Which of the crystals of three elements has the wanted bulk modulus

The question: which of 14 crystals of three elements has a bulk modulus of 175 GPa, within 5 GPa? The bulk modulus is calculated with PBEsol in the unnamed code, for one candidate at a time.

We start from known values. Earlier calculations give the volume per atom listed here for each candidate.

```
candidate                  volume per atom (Å³)
SrVO3 (cubic perovskite)                   11.1
RbMnF3 (cubic perovskite)                  15.1
Nb2GaC (P6_3/mmc)                          14.2
Nb2SnC (P6_3/mmc)                          15.5
CsSrF3 (cubic perovskite)                  21.3
Ti2GeC (P6_3/mmc)                          13.0
ZrSiS (P4/nmm)                             16.6
TaCuN2 (R-3m)                              12.2
Nb2AlC (P6_3/mmc)                          14.3
SrZrO3 (cubic perovskite)                  14.1
PbTiO3 (cubic perovskite)                  12.0
CaWO4 (I4_1/a)                             12.8
Nb2InC (P6_3/mmc)                          15.5
Zr2InN (P6_3/mmc)                          17.0
```

Earlier work on crystals of three elements helps here. In those crystals, the bulk modulus mostly falls as the volume per atom rises. So we pick candidates accordingly.

The first candidate is Zr2InN. Its bulk modulus comes out at 145 GPa. That is too low. So we pick a crystal with a smaller volume per atom: Nb2SnC, whose volume per atom is 15.5 Å³. It gives 177 GPa. This is the crystal we were looking for.